# Biaxial strain in the (0001) plane and the maximum zone-centre phonon frequency without LO shift of Al2GaInSb4 (P3m1)

The task is to locate the biaxial strain in the (0001) plane for which the maximum zone-centre phonon frequency without LO shift of Al2GaInSb4 (P3m1) equals 328 cm⁻¹, with a tolerance of 1 cm⁻¹. All runs use PBEsol in VASP. Because the runs were restricted to -3, -2, -1 and 0 %, intermediate settings are not considered here.

For the first run, at 0 %, the value obtained is 315 cm⁻¹. Because the opening run at the extreme end of the range already produced a value below the target, the search could move in one direction only. At -2 % the result was 323 cm⁻¹. A linear estimate based on the last two results gives about -3.2 %. At -3 %, the nearest available setting, the value is 328 cm⁻¹. Since the target of 328 cm⁻¹ is met within the tolerance, the search stops here.